# Finding the strain along [001] under uniaxial stress that gives ZnTe (zinc blende) the volume per atom I want

The aim is to locate the strain along [001] under uniaxial stress for which the volume per atom of ZnTe (zinc blende) comes to 30.72 Å³ within 0.02 Å³, using RPBE in GPAW. We can run the calculation at -1.6, -0.8, 0, +0.8 and +1.6 % and at no other setting.

Starting at 0 %, the calculation yields 30.56 Å³. Because stretching a crystal usually gives it more volume, a result that is too low points toward +0.8 %. Running that setting gives 30.64 Å³.

A straight line through the last two runs reaches the target at about +1.60 %. The nearest available setting is +1.6 %, which gives 30.73 Å³. That falls within the tolerance, so no further runs are needed.